Search among crystals that contain caesium for a set volume per atom

We search 14 crystals that contain caesium for a volume per atom of 42.04 Å³, allowing 3.00 Å³. The volume per atom of each candidate is computed separately with PBE in VASP 6.6.1. For every candidate, the mean atomic mass is known beforehand and given below.

\begin{tabular}{lrr}
\hline
candidate & structure & mean atomic mass (u) \\
\hline
Cs4Zn & I422 & 119 \\
CsTl & wurtzite & 169 \\
CsRb3Tb & R-3m & 110 \\
Cs3SI & Pm-3m & 112 \\
CsCu3 & Cu3Au type & 81 \\
Cs3N & Cu3Au type & 103 \\
Cs2I & antifluorite & 131 \\
Cs2Ge3 & Pm-3m & 97 \\
Cs3N & I4/mmm & 103 \\
CsZn4Mo & P-6m2 & 82 \\
CsCu2 & fluorite & 87 \\
CsBe6C3 & Cmmm & 22 \\
CsNdBr4 & P4/mmm & 99 \\
Cs4Sn & Pm-3m & 130 \\
\hline
\end{tabular}

The choice is guided by earlier results for crystals that contain caesium: where the mean atomic mass is higher, the volume per atom is mostly larger as well. Starting with Cs4Sn, we obtain 92.02 Å³. To bring the value down, the next candidate has a lower mean atomic mass. This is CsCu3 at 81 u, giving 22.51 Å³. A linear estimate from the last two results gives a mean atomic mass of about 95 u. The closest remaining candidate is Cs2Ge3, at 97 u, which yields 44.13 Å³. This is within the tolerance, so this crystal is the one sought.